To find the biaxial strain in the (001) plane at which TiGa3 (I4/mmm) has a basal-plane phonon-limited resistivity at 300 K of 12.7 μΩ cm within 0.1 μΩ cm, runs at several settings are calculated with PBEsol in the unnamed code. Calculations are available only at -0.5, 0, +0.5 and +1 %.

A first run at 0 % yields 11.3 μΩ cm. Too low so far. A second run at -0.5 % is needed to see which way to go, and it gives 10.7 μΩ cm.

The last two runs, joined by a straight line, point to about +1.17 %. The nearest setting on offer is +1 %. It gives 12.7 μΩ cm. This meets the target of 12.7 μΩ cm within the tolerance, which ends the search.